Matching a wanted density within a set of crystals that contain molybdenum

We search 11 crystals that contain molybdenum for a density of 7.9 g/cm³, within 0.2 g/cm³, running LDA in VASP 6.6.1 for one candidate at a time.

For each candidate, the mean atomic mass is known in advance:

\begin{tabular}{lrr}
\hline
candidate & structure & mean atomic mass (u) \\
\hline
MoC & P6\_3/mmc & 53.98 \\
TaNbMo2 & Pmmm & 116.44 \\
WMoS6 & P4/mmm & 59.02 \\
W5Mo3 & R32 & 150.88 \\
TaMoSeS3 & P3m1 & 75.34 \\
MoAs & NiAs type & 85.44 \\
Ga4Fe2WMoGe4 & I-42m & 80.07 \\
ZrTiMo2Si4 & Pmm2 & 55.42 \\
NiMo & P4/mmm & 77.32 \\
WMoTe2Se2 & P3m1 & 115.49 \\
MoTeSe & P6\_3mc & 100.84 \\
\hline
\end{tabular}

We choose candidates with one rule in mind: in earlier results for crystals that contain molybdenum, those with a higher mean atomic mass mostly had a higher density. The first candidate is WMoTe2Se2, with a density of 8.8 g/cm³. The last value is too high. A lower mean atomic mass points to MoTeSe, at 100.84 u, which gives 7.8 g/cm³. The value is within the tolerance, so the search ends with this crystal after two runs.